We look for the biaxial strain in the (001) plane that brings the density of VCl2 (C2/m) to 3.462 g/cm³, with a tolerance of 0.006 g/cm³. Each run uses PBE+D3(BJ) in VASP 6.6.1. Only the settings -3, -2, -1 and 0 % are available for runs.

At -2 %, the first calculation yields 3.416 g/cm³. The current value is too low. From physics we know that stretching a crystal usually lowers its density, so -3 % is the sensible next choice. It yields 3.461 g/cm³. This lies within the tolerance, so the search stops.